Among 13 crystals of space group Cc, the aim is a maximum zone-centre phonon frequency without LO shift of 565 cm⁻¹ (tolerance 30 cm⁻¹). Candidates are calculated one by one using PET-OMat-S in UPET. Previous calculations provide the following values of volume per atom for the candidates:

```
candidate  volume per atom (Å³)
WSnO5                     12.64
ScAlAsP                   24.76
ZnSiAsP                   20.70
Hf3TiN2                   14.79
BaPI                      37.21
Al2S3                     22.50
Ni3IrSi4                  12.81
NbInBi                    24.14
Hf3MoN2                   14.43
NbVO5                     11.83
ScAgSeS                   26.26
Ga2S3                     22.92
AlAgSeS                   23.35
```

Among crystals of space group Cc, previous calculations indicate that those with a larger volume per atom tend to have a lower maximum zone-centre phonon frequency without LO shift. The search uses this trend.

1. Starting with ScAlAsP, we obtain a maximum zone-centre phonon frequency without LO shift of 379 cm⁻¹.
2. Since the value lies below the target, we choose ZnSiAsP, a crystal with a smaller volume per atom (20.70 Å³). It returns 461 cm⁻¹.
3. Linear estimation gives a volume per atom of about 15.55 Å³ for the target. Among the candidates left, Hf3TiN2 lies nearest at 14.79 Å³, and its result is 563 cm⁻¹.

After three runs, Hf3TiN2 satisfies the target with a value of 563 cm⁻¹.